Calculations with Vashishta in LAMMPS 22 Jul 2025 are used to find at which biaxial strain in the (0001) plane the in-plane stress of SiC (wurtzite) comes to −3.7 GPa, within 0.7 GPa. Runs could be performed at -1.5, -0.75, +0.75 and +1.5 % and at no other settings.

At +0.75 %, the first run yields 3.3 GPa. The value so far was too high. Since more stretching needs more tensile stress, the next run moved to −1.5 %, which gave −7.3 GPa. By a linear estimate from the last two runs, the target lies at about −0.74 %. At −0.75 %, the nearest setting available, the value is −3.5 GPa. The result falls within the tolerance, which concluded the search.